This search fixes the pressure for which CuBiSeO (P4/nmm) reaches a mean nearest-neighbour distance of 2.3970 Å, give or take 0.0020 Å. Calculations: LDA, CP2K. The only settings we can calculate are 0, 2.5, 5, 7.5 and 10 GPa.

At 5 GPa the calculation returns 2.3726 Å. The value so far is too low. Since pressure usually brings the atoms closer together, the next run moves to 2.5 GPa, which gives 2.3839 Å. The linear estimate from the last two runs points to -0.4 GPa. We run at 0 GPa, the closest setting we have, and get 2.3963 Å. The result falls within the tolerance, and the search ends.

Here are the runs from this entry, in the order they ran.

| pressure (GPa) | mean nearest-neighbour distance (Å) |
|---|---|
| 5 | 2.3726 |
| 2.5 | 2.3839 |
| 0 | 2.3963 |